We seek, among 16 crystals that contain silicon, one whose minimum direct gap is 5.7 eV within 0.2 eV, calculating the minimum direct gap of one candidate at a time with r2SCAN in GPAW. The mean nearest-neighbour distance of each candidate is known from earlier calculations:

```
candidate       structure  mean nearest-neighbour distance (Å)
SiO2                  R32                               1.6226
Si3SnC2              P321                               1.9239
Si3Sn                 R3m                               2.4175
HfSiO4            P-42_1m                               1.8363
Si7C                I-42m                               2.1006
Rb2PtSi2            P-3m1                               2.7125
Zr3SiO8              Immm                               1.9170
SiGe                 C2/c                               2.3837
Mg2Si        antifluorite                               2.7446
Si7SnC8              P3m1                               1.8988
SiO2             P6_3/mmc                               1.6108
SiGe2                C2/m                               2.3906
Si2N2O             Cmc2_1                               1.6703
TiSi3C4             P-4m2                               1.9116
Ba3Si6N2O12           P-3                               1.7814
TiSiO4              F-43m                               1.6553
```

Earlier results for crystals that contain silicon show that those with a larger mean nearest-neighbour distance mostly have a smaller minimum direct gap. This guides the choice among the candidates.

First candidate: SiO2 (P6_3/mmc), with a minimum direct gap of 6.1 eV. Too high. Next candidate, larger in mean nearest-neighbour distance: Si2N2O (1.6703 Å), with 5.7 eV. The target is 5.7 eV, and this crystal meets it. Total: two runs.